## Dependence of the minimum direct gap of Sc4ZnAs4S (R3m) on strain along [11-20] under uniaxial stress

Calculations with PBEsol in VASP were used to establish at which strain along [11-20] under uniaxial stress the minimum direct gap of Sc4ZnAs4S (R3m) comes to 1.064 eV, with a tolerance of 0.007 eV. Runs can be carried out at -1.5, -1, -0.5 and 0 % and at no other settings.

Starting at 0 % gave 1.110 eV.

A value that was too high was obtained with the first run, which used an extreme setting. Settings on one side only are left to be tried. -0.5 % was run next and yielded 1.063 eV. The target of 1.064 eV is thereby met within the tolerance, and the search was stopped.